K3InCl6 (Fm-3m): the pressure for a given band gap

The question is which pressure brings the band gap of K3InCl6 (Fm-3m) to 3.91 eV within 0.03 eV. It is answered by runs with PBEsol in VASP 6.6.1. Runs are possible only at 0, 1.5, 3 and 4.5 GPa.

The first run is at 4.5 GPa and gives 4.28 eV. The first run used a setting at one end of the range. Its value was too high. Only settings on one side remain. The next run uses 1.5 GPa. It gives 3.91 eV. The result is close enough to the target. No further runs are needed.